Calculations with PBEsol in VASP 6.6.1 are used to find the share of Sn replaced by Ge at which the longitudinal speed of sound of SnO2 (rutile) comes to 6.85 km/s, within 0.06 km/s. For this question, results can be obtained at 25, 50, 75 and 100 % only.

A first run was made at 100 %, giving 8.14 km/s.

The first run used an extreme setting and gave too high a value. The search can therefore proceed in one direction only, and 50 % is selected next. The result is 7.08 km/s.

The next run was made further along, at 25 %, because the last step had not gone far enough. It gave 6.87 km/s.

As the target is reached within the tolerance, the search is stopped. Three runs were made in all.

All completed runs are given in the following table, listed in the order in which they were made.

| share replaced (%) | longitudinal speed of sound (km/s) |
|---|---|
| 100 | 8.14 |
| 50 | 7.08 |
| 25 | 6.87 |